Our aim is a crystal with an electronic permittivity of 4.69, within 0.10, among 12 crystals that contain strontium. We calculate candidates one after the other with PBEsol in VASP 6.6.1. For each candidate, the band gap is already known from earlier calculations:

\begin{tabular}{lr}
\hline
candidate & band gap (eV) \\
\hline
Sr3CaSe4 (Pm-3m) & 1.99 \\
BaSrMo2O8 (I-4) & 3.83 \\
CsSrBr3 (cubic perovskite) & 4.16 \\
SrTi2SnO6 (P4mm) & 1.24 \\
SrCaMg2O8 (P-1) & 2.92 \\
BaSr3Cl8 (Pm-3m) & 5.18 \\
BaSrZr2O6 (P4/mmm) & 3.19 \\
Sr2ZrHfO6 (P4/mmm) & 3.42 \\
SrCaC2O6 (R-3) & 4.94 \\
SrTiSnPbO6 (P4mm) & 1.73 \\
SrZrAl2O6 (I-42m) & 2.82 \\
Sr2TiO4 (I4/mmm) & 1.97 \\
\hline
\end{tabular}

Among crystals that contain strontium, a larger band gap mostly goes with a lower electronic permittivity, according to earlier results. The search uses this to pick candidates.

First we calculate CsSrBr3 and obtain 2.89.

The result is too low, so we move to a crystal with a smaller band gap: SrZrAl2O6, with 2.82 eV. It gives 4.68.

The result identifies this crystal as the one sought, which completes the search.